Finding the pressure that gives TlS (I4/mcm) the density we want

The question here is at which pressure the density of TlS (I4/mcm) reaches 8.88 g/cm³, within 0.10 g/cm³. We'll answer it with PBEsol calculations in CP2K 2026.2. The runs are limited to 0, 2, 4 and 8 GPa, with nothing in between.

Starting at 0 GPa, we get 7.69 g/cm³. The value so far is too low, and we know that pressure raises the density. That points us to 2 GPa, which gives 8.14 g/cm³. A linear estimate based on the last two runs says about 5.3 GPa. The nearest setting we have is 4 GPa, giving 8.53 g/cm³. The last step went the right way but not far enough, so we go further, to 8 GPa. That gives 9.17 g/cm³. No available setting hits the target. The results for 4 GPa and 8 GPa, which are next to each other, lie on either side of 8.88 g/cm³, but both fall outside the tolerance. The closest is 8 GPa, with 9.17 g/cm³. Linear interpolation between them gives about 6.2 GPa.